**Adjustment of the mean nearest-neighbour distance of Cd2Ag3BiO6 (C2/m) by variation of biaxial strain in the (010) plane**

For Cd2Ag3BiO6 (C2/m), the biaxial strain in the (010) plane was sought at which the mean nearest-neighbour distance equals 2.079 Å to within 0.003 Å, using CP2K with LDA. No settings other than -3, -2, -1 and 0 % are accessible in the calculations.

At 0 %, the first calculation yielded 2.085 Å.

As the result is too high and stretching a crystal usually moves its atoms apart, the search was moved accordingly. With -1 %, 2.071 Å was obtained.

Neither -1 % nor 0 % gives a result within the tolerance of the target, although 2.079 Å lies between the two. No further settings are available between them. The best result is 2.085 Å, obtained with 0 %, and the target corresponds to about -0.4 % on a straight line between the two results.